For Sr2SiCN4 (C2/m), the biaxial strain in the (001) plane is varied until the static permittivity is within 0.06 of 8.50. All runs use PBEsol in Quantum ESPRESSO 7.5. Runs exist for -2.4, -1.6, -0.8 and 0 % only. Other settings are not covered.

Starting value: 9.07 at 0 %. After the first run, at a boundary setting, the value exceeded the target. The search continues on the one remaining side with -0.8 %, which yields 8.67. Right direction, insufficient step. Next run at -1.6 %: 8.35. The target 8.50 is bracketed but not met. The results for -1.6 % and -0.8 %, two neighbouring settings, both miss the tolerance. -1.6 % is the closer of the two, with 8.35. A linear fit through both results meets 8.50 at about -1.22 %.

All runs, in chronological order:

```
strain (%)  static relative permittivity
0                                   9.07
-0.8                                8.67
-1.6                                8.35
```